Question: at which share of B replaced by C does the lattice parameter c of Cr2B (I4/mcm) reach 4.2679 Å, within 0.0100 Å? Calculations with SevenNet-l3i5 in SevenNet 0.13.0 are used to answer it. Runs are available only at 0, 25, 50, 75 and 100 %.

A first calculation at 75 % returns 4.5156 Å. That is too high, and one run does not show which way to go. A second run at 25 % gives 4.3784 Å.

Since the last step moved toward the target without reaching it, the next run is at 0 %. Result: 4.2722 Å. This lies within tolerance of the target of 4.2679 Å, and the search ends after three runs.